For GaS (P6_3/mmc), the question is which number of layers brings the band gap to 2.116 eV, within 0.040 eV. Runs with PBE+D3(BJ) in GPAW 26.7.0 settle it. Only a discrete set of settings can be examined here, namely 1, 2, 3 and 4 layers.

A first calculation at 3 layers yields 1.881 eV.

Too low, then. To learn which way the value moves, a second run is made at 4 layers, yielding 1.742 eV.

The last step went the wrong way, so the next run is made on the other side, at 2 layers. It gives 2.090 eV.

This is close enough to the target, and no further run is needed.